Among 9 crystals that contain lanthanum, the goal is an effective hole mass of 0.7 mₑ, within 0.1 mₑ. Candidates are calculated individually with revTPSS using VASP. Here is the minimum direct gap for each candidate, taken from earlier calculations:

```
candidate,minimum direct gap (eV)
La2Sn2O7 (Fd-3m),2.90
LaLuAl2O6 (P-3m1),3.75
LaScAl2O6 (I-42m),3.05
LaAl2BiO6 (P-3m1),2.53
LaScAl2O6 (Imm2),3.73
LaYAl2O6 (P-3m1),3.69
LaScAl2O6 (P-3m1),3.93
La2CdS4 (spinel),1.20
LaScB2S6 (R-3),2.23
```

Earlier results for crystals that contain lanthanum suggest that a larger minimum direct gap usually goes with a larger effective hole mass, and we use that to guide the choice. Starting with LaLuAl2O6, the calculated effective hole mass is 1.8 mₑ. Since the result is too high, I moved to a crystal with a smaller minimum direct gap, namely La2CdS4 (1.20 eV), which gives 0.8 mₑ. With this result the crystal counts as a match for 0.7 mₑ, and no further candidates need to be checked.